Ionisation energy of AlP (wurtzite) as a function of thickness of a film with (11-20) faces

We determine, with rSCAN calculations in VASP, the thickness of a film with (11-20) faces that brings the ionisation energy of AlP (wurtzite) to 6.18 eV within 0.01 eV. The structures used here had been relaxed with PBE in a previous step. Calculations are available only at 3.9, 7.8, 11.7 and 15.5 Å.

We start at 15.5 Å, which gives 6.02 eV.

The first run sat at the limit of the available settings and fell short of the target. The next run, with 7.8 Å, gives 6.19 eV.

With this result inside the tolerance, the search is complete after two runs.